We seek the strain along [001] under uniaxial stress at which InSe (I4/mcm) has a mean nearest-neighbour distance of 2.832 Å, to within 0.002 Å, and we use MACE-MPA-0 in MACE 0.3.16 to find it. Our calculations admit no settings other than -3, -2, -1 and 0 %.

At 0 %, the starting point, the calculation yields 2.856 Å.

So far the value is too high. Given that stretching a crystal usually moves its atoms apart, the search turns to −2 %, where the calculation yields 2.833 Å.

This lies within the tolerance, and the search ends after two runs.